Among 12 crystals of space group R3m, the one sought has a maximum zone-centre phonon frequency without LO shift of 352 cm⁻¹, allowing 10 cm⁻¹. Its maximum zone-centre phonon frequency without LO shift is obtained candidate by candidate with LDA in SIESTA.

Each candidate's mean atomic mass, known beforehand, is given in the following table.

| candidate | mean atomic mass (u) |
|---|---|
| ZnSnO3 | 46 |
| MgZnO2 | 30 |
| Al2SbP | 52 |
| WS2 | 83 |
| AuBiPI | 141 |
| CaSiGe | 47 |
| SiPbSbAs | 108 |
| Zn5Hg2TeS6 | 75 |
| BiSbTeSe2 | 123 |
| GaInBiSb | 129 |
| Sc2Te2Se | 85 |
| GaSbAs2 | 85 |

Among crystals of space group R3m, a higher mean atomic mass has mostly gone with a lower maximum zone-centre phonon frequency without LO shift in earlier results, and the search uses this to choose. For GaSbAs2, the first candidate, the calculation gives 276 cm⁻¹. Since the result falls short of the target, Zn5Hg2TeS6 follows, its mean atomic mass being lower at 75 u. The result is 356 cm⁻¹. The search ends here, since this crystal meets the target of 352 cm⁻¹.